For YAl7N8 (P4/mmm), the pressure is adjusted until the calculated density lies within 0.004 g/cm³ of 4.430 g/cm³. All runs use PBEsol in VASP. The set of permitted settings is restricted to 0, 1.5, 3 and 4.5 GPa.

Starting at 1.5 GPa, the result is 4.376 g/cm³.

The setting 3 GPa is chosen next, since the value so far is too low and pressure raises the density. The calculation at 3 GPa gives 4.404 g/cm³.

From the last two runs a linear estimate gives about 4.4 GPa, so the next run is at 4.5 GPa, the nearest setting to it. It returns 4.432 g/cm³.

The tolerance is met, and no further runs are needed. The search took three runs.

All runs described above are listed below in the order in which they were made.

```
pressure (GPa)  density (g/cm³)
1.5                       4.376
3                         4.404
4.5                       4.432
```